We used VASP 6.6.1 with PBEsol to work out which biaxial strain in the (0001) plane gave Al2O3 (R-3c) a minimum direct gap of 6.043 eV, allowing 0.020 eV either way. Only the settings -0.5, 0, +0.5 and +1 % are admissible for the calculations.

At +0.5 %, the starting point, the calculation gave 5.882 eV.

The value so far was too low. One point could not tell us the direction, so a second run at -0.5 % was needed, and it gave 6.161 eV.

The linear estimate from the last two runs put the target at about -0.08 %, so we went to 0 %, the nearest available setting. That gave 6.035 eV.

That fell inside the tolerance, and we were done after three runs.